Calculations with PET-OMat-S in UPET were used to find the biaxial strain in the (100) plane at which the mean nearest-neighbour distance of Cu3SbS4 (I-42m) came to 2.318 Å, to within 0.002 Å. Runs were available for -3, -1.5, 0, +1.5 and +3 %, and only for these.

At +1.5 %, the starting point, the result was 2.330 Å. The value so far was too high. Because stretching a crystal usually moves its atoms apart, the next run used 0 %, which gave 2.323 Å. A linear estimate from the last two runs put the target at about −1.1 %. The run was made at −1.5 %, the closest setting available, and gave 2.315 Å. The closest result was 2.315 Å, obtained with −1.5 %. No setting fell within the tolerance: the neighbouring settings −1.5 % and 0 % gave results on either side of 2.318 Å, and a straight line between them reached it at about −0.9 %.